## A search over biaxial strain in the (0001) plane for a target density in CdS (wurtzite)

Aim of this experiment: find the biaxial strain in the (0001) plane that brings the density of CdS (wurtzite) to 4.453 g/cm³ (tolerance 0.007 g/cm³). Method: PBE, as implemented in VASP 6.6.1. Each run must use one of the settings 0, +1, +2 and +3 %. Other settings are not available.

We begin with 0 %, which yields 4.594 g/cm³. Known from physics: stretching a crystal usually lowers its density. With the current value too high, the search moves to +1 % and obtains 4.543 g/cm³.

A straight line through the last two runs reaches the target at about +2.8 %. The nearest available setting is +3 %, which gives 4.448 g/cm³. With this, the target of 4.453 g/cm³ is met within the tolerance, and the search stops.